The task was to find, among 12 crystals that contain antimony, one whose mean nearest-neighbour distance was 2.05 Å within 0.04 Å. Candidates were calculated one at a time with PET-OMat-S in UPET. The table gives the mean atomic mass of each candidate, known in advance.

```
candidate    structure  mean atomic mass (u)
Al2Ga3Sb3P2         Cm                    69
Al2SbP          P4/mmm                    52
B4SbAsP2           R3m                    38
CoSb2O4       P4_2/mbc                    52
Cs2AgSbCl6       Fm-3m                    71
NbSbO4            Cmmm                    46
InSbTeS2          Imm2                    86
Mg4PbSb2P2      P4/mmm                    68
Cd4Sb6ICl           C2                   112
GaIn3Sb2As2       Pmm2                   101
BaSb2             C2/m                   127
B6Sb5P            P3m1                    59
```

For crystals that contain antimony, a higher mean atomic mass had mostly come with a larger mean nearest-neighbour distance in earlier results, so the search followed that trend.

We started with Mg4PbSb2P2, which gave 2.71 Å. To bring the value down, we picked B4SbAsP2, with a lower mean atomic mass of 38 u, and obtained 2.02 Å. This was the crystal being looked for, and the search ended there.